This search varies the strain along [010] under uniaxial stress for PtIrSi2 (Pmn2_1). The target density is 12.86 g/cm³, within 0.01 g/cm³. Each run is a calculation with PBEsol in VASP 6.6.1. The available settings are -2.25, -1.5, -0.75 and 0 %. No other setting can be run.

The search starts at 0 %. The result is 12.73 g/cm³. The value so far is too low. Since stretching a crystal usually lowers its density, the next setting is -1.5 %. It gives 12.82 g/cm³. A straight line through the last two runs reaches the target at about -2.17 %. The nearest available setting is -2.25 %. It gives 12.86 g/cm³. This lies within the tolerance. The search is complete after three runs.